**Crystals that contain molybdenum: finding a crystal by its Debye temperature**

Among 13 crystals that contain molybdenum, find one with a Debye temperature of 660.10 K to within 20.00 K. Each candidate needs its own PET-OMat-S calculation in UPET.

Below is the mean nearest-neighbour distance for each candidate. These values come from earlier calculations.

```
candidate  structure  mean nearest-neighbour distance (Å)
Ti3MoSi4        Pmm2                               2.6152
TaMoSi3Ge       P4mm                               2.6523
TiMoCN        P4/mmm                               2.1383
Cr4WMo3N8      P-3m1                               2.0818
Ta5MoC3N3       Imm2                               2.0934
CrMoSb4           P2                               2.7202
NbMoAs4         P2/m                               2.6040
Ti5MoN6         C2/m                               2.1010
AlCu2Mo       P4/mmm                               2.5712
W5MoN6         P-6m2                               2.1927
MoSi3C4         P3m1                               1.9085
VCrMo4N6        P3m1                               2.1275
MoTeS          F-43m                               2.5314
```

Earlier work on crystals that contain molybdenum helps here. In those crystals, the Debye temperature mostly falls as the mean nearest-neighbour distance rises. So we pick candidates accordingly.

We begin with VCrMo4N6. It gives 780.71 K. A larger mean nearest-neighbour distance should bring the value down. So we try TiMoCN, at 2.1383 Å. The result is 646.47 K. That matches 660.10 K. The search ends after two runs.